This section looks for a crystal among 13 crystals of space group P3m1 whose Debye temperature is 201.29 K, give or take 20.00 K. Candidates are calculated one by one with PBE in the unnamed plane-wave code.

Earlier calculations give the volume per atom of each candidate, as listed below.

```
candidate	volume per atom (Å³)
CsScWMoO8	21.1
Si5Sn	22.8
Al3NiPt	15.2
Cd2SeS	27.8
CdHg2Te3	36.6
Mg4Si3SnN8	11.8
SiSn7	34.5
Al3GaIn2Sb6	32.2
Al3GaIn2P6	22.6
B2PN	8.9
Al3GaIn2As6	25.5
In2BSb2P	26.8
CaTiSO2	14.2
```

Among crystals of space group P3m1, earlier results indicate that the volume per atom and the Debye temperature tend to move in opposite directions. This is used to guide the choice.

Starting with CaTiSO2, the calculation gives 482.20 K. That is too high, so we turn to a crystal with a larger volume per atom: Si5Sn, whose volume per atom is 22.8 Å³. It gives 455.09 K. The last result is too high, which points to a crystal with a larger volume per atom. For Al3GaIn2Sb6, with 32.2 Å³, we get 233.37 K. A linear estimate from the last two results points to a volume per atom near 33.6 Å³. The nearest remaining candidate is SiSn7, at 34.5 Å³, which yields 208.15 K. This is the crystal we were looking for, so the search stops here.